Among 9 crystals of space group R-3m that contain tin, a crystal with a net spin moment per atom within 0.05 μB of 0.53 μB is sought. Each candidate is calculated in turn with PBE, using VASP. Earlier calculations give the mean nearest-neighbour distance for every candidate, as shown in the following table.

```
candidate	mean nearest-neighbour distance (Å)
Mn2GaAg4Sn	2.7638
Mn2CdFe4Sn	2.6103
Fe3SnPb	2.6240
Co3Sn2S2	2.3118
VSn3S8	2.4896
Co3Pd3Sn2	2.6046
Mn3SnN	2.1508
MoSn3S8	2.5112
Ni3Sn	2.5130
```

The choice is guided by earlier results for crystals of space group R-3m that contain tin, in which a larger mean nearest-neighbour distance mostly coincides with a larger net spin moment per atom.

A first calculation for VSn3S8 gives 0.08 μB.

The value is too low, so we turn to Mn2CdFe4Sn, whose mean nearest-neighbour distance is larger at 2.6103 Å. Its result is 1.78 μB.

From a straight line through the two latest results, the target corresponds to a mean nearest-neighbour distance of roughly 2.5215 Å. Among the remaining crystals, Ni3Sn (2.5130 Å) is closest. Its result is 0.26 μB.

Being below the target, this calls for a larger mean nearest-neighbour distance. Co3Pd3Sn2, at 2.6046 Å, gives 0.55 μB.

With a result inside the tolerance, this is the crystal sought, found after four runs.